In this part I wanted to find out at which pressure the density of LiInTl2Cl6 (P-3m1) reaches 5.51 g/cm³, within 0.06 g/cm³. To answer this I ran calculations with PBE in GPAW 26.7.0. I could only run the calculations at 0, 2, 4 and 6 GPa.

For a starting point I chose 0 GPa. This gave 4.32 g/cm³. Because pressure raises the density, and my value was too low, I tried 4 GPa next and obtained 5.26 g/cm³. Using the last two runs for a linear estimate, I expected the target at roughly 5.1 GPa. At 6 GPa, the closest setting I had, the result was 5.52 g/cm³. Because this result is within the tolerance of the target, I did not need any further runs.